PET-OMat-S calculations in UPET 0.3.1 locate the strain along [001] under uniaxial stress that gives FeNi7 (Cmmm) a uniaxial stress of -3.70 GPa, within 0.60 GPa. We can run calculations only at -2.4, -1.2, +1.2 and +2.4 %.

We start at +2.4 % and obtain 5.14 GPa. The current result is too high, and more stretching needs more tensile stress. The search therefore tries +1.2 % next and obtains 2.82 GPa. From the last two runs, a linear estimate gives about -2.2 %. The closest setting is -2.4 %, and it gives -7.11 GPa. The straight line through the two latest runs hits the target at about -1.2 %. We take -1.2 %, the nearest setting, and obtain -3.31 GPa. This lies within the tolerance around the target of -3.70 GPa, so the search stops after four runs.